Finding a crystal with a chosen change in volume per atom among point defects in crystals that contain gallium

Here 13 point defects in crystals that contain gallium are checked one at a time for a change in volume per atom of -1.69 %, to within 0.10 %, using PBE+D3(BJ) in VASP. For reference, the table below gives the distance to the site's neighbours of the candidates, taken from earlier calculations.

| candidate | crystal structure | defect | mean distance to neighbours (Å) |
|---|---|---|---|
| Ga4Te3Se | P3m1 | Sb-doped, cell of 32 atoms | 2.60 |
| GaTlSeS | P3m1 | I-doped, cell of 32 atoms | 2.81 |
| GaIn3Se3S | P3m1 | Sn-doped, −1.6% biaxial strain in the (0001) plane, cell of 32 atoms | 2.73 |
| Ga2In2Se3S | P3m1 | Br-doped, cell of 32 atoms | 2.78 |
| Ga3As2P | P3m1 | 25% Bi, +0.5% biaxial strain in the (0001) plane | 2.66 |
| GaIn3TeSe3 | P3m1 | Si-doped, cell of 32 atoms | 2.61 |
| GaIn3Se4 | P3m1 | 6.25% Sb, −2% biaxial strain in the (0001) plane | 2.85 |
| Ga3InTeSe3 | P3m1 | P-doped, cell of 32 atoms | 2.49 |
| GaCuI4 | C2/m | 25% Si | 2.87 |
| Ga2In2TeSe3 | P3m1 | 8.33% P | 2.51 |
| Ga3InSe3S | P3m1 | Sb-doped, cell of 32 atoms | 2.58 |
| Ga2In2SeS3 | P3m1 | Zn-doped, +1.5% biaxial strain in the (0001) plane, cell of 32 atoms | 2.49 |
| Ga3InSe2S2 | P3m1 | Si-doped, cell of 32 atoms | 2.39 |

For point defects in crystals that contain gallium, the distance to the site's neighbours and the change in volume per atom have mostly risen together in earlier results. So we pick candidates with that in mind.

First up is Zn-doped Ga2In2SeS3, with a change in volume per atom of -2.40 %.

Since the result is too low, we turn to Sb-doped Ga3InSe3S, which has a larger distance to the site's neighbours (2.58 Å). It gives 0.37 %.

Drawing a straight line through the last two results, the target should lie near a distance to the site's neighbours of 2.51 Å. The closest remaining candidate is Ga2In2TeSe3 with 8.33% P (2.51 Å), which gave -1.64 %.

That matches -1.69 % within the tolerance, so this is our crystal.